**Finding the pressure that gives CaHfO3 (cubic perovskite) a target mean nearest-neighbour distance**

I look for the pressure that gives CaHfO3 (cubic perovskite) a mean nearest-neighbour distance of 2.196 Å, within 0.002 Å. Method: PBE, run in VASP 6.6.1. My choice is limited to 0, 2, 4, 6 and 8 GPa.

Starting point 0 GPa. Result: 2.220 Å. I need to correct a value that is too high. Given that pressure usually brings the atoms closer together, the setting to try is 4 GPa. It yields 2.204 Å. Drawing a straight line through the last two results, I expect the target at about 6.0 GPa. At 6 GPa, the nearest setting, the result is 2.196 Å. That is within the tolerance, so I stop here.